### Crystals that contain caesium with a given band gap

Which of 11 crystals that contain caesium has a band gap of 6.795 eV, within 0.200 eV? The band gap is calculated for one candidate at a time with HSE06@PBE in GPAW 26.7.0. Before these calculations, the structures were relaxed with PBEsol. For each candidate the mean atomic mass is known beforehand:

```
candidate            mean atomic mass (u)
Cs2PdI6 (I4/mmm)                      126
Cs2PdBr4 (P4/mmm)                      99
Cs2HfCl6 (Fm-3m)                       73
CsSrCl3 (Cmcm)                         65
CsLaNb2O7 (P4/mmm)                     52
CsHgAs3O6 (R3)                         59
Cs4H4Se3SO16 (P1)                      38
Cs2NaLaCl6 (Fm-3m)                     64
Cs2Pb2Br3Cl3 (Fmmm)                   103
Cs3ZnCl5 (I4/mcm)                      71
CsRbSiI5Br (Imm2)                     107
```

In earlier results for crystals that contain caesium, those with a higher mean atomic mass mostly showed a smaller band gap. Candidates are chosen with this in mind.

For Cs3ZnCl5, the first candidate, the band gap comes out as 5.858 eV. Since the value is too low, Cs2NaLaCl6 follows, with its lower mean atomic mass of 64 u. The result is 6.700 eV. It is thus the crystal sought, found after two runs.